# Screening crystals that contain magnesium for a wanted mean nearest-neighbour distance

Out of 9 crystals that contain magnesium, which one has a mean nearest-neighbour distance of 2.7842 Å, to within 0.0400 Å? I calculated the candidates one by one with MACE-MPA-0 in MACE 0.3.16. Each candidate's mean atomic mass is known beforehand and shown below.

| candidate | mean atomic mass (u) |
|---|---|
| MgAu2 (cubic Laves) | 139 |
| Ca2Mg4Bi3As (Cm) | 88 |
| MgZn3O4 (Pm-3m) | 36 |
| Mg3Cd2O5 (R-3m) | 38 |
| Mg3PbS4 (Pm-3m) | 51 |
| Mg6ZnCdO8 (Cm) | 28 |
| MgZnSnO4 (Pmc2_1) | 39 |
| CaMgF4 (Cmmm) | 23 |
| MgCu2SiS4 (P-3m1) | 38 |

Earlier results for crystals that contain magnesium suggest that a higher mean atomic mass usually goes with a larger mean nearest-neighbour distance, and we use that to guide the choice.

1. The first candidate is Mg6ZnCdO8, with a mean nearest-neighbour distance of 1.9964 Å.
2. That falls short, so the next candidate is Ca2Mg4Bi3As, with a higher mean atomic mass of 88 u. Its result is 2.8955 Å.
3. That is too high, so the next candidate should have a lower mean atomic mass: Mg3PbS4, with 51 u. It gives 2.7437 Å.

After three runs, the search ends without a match. Going by the results so far and the rule that guided the search, the crystal we want should have a mean atomic mass between 51 u and 88 u, but none of the candidates left untried falls in that range. The closest result was that of Mg3PbS4, at 2.7437 Å.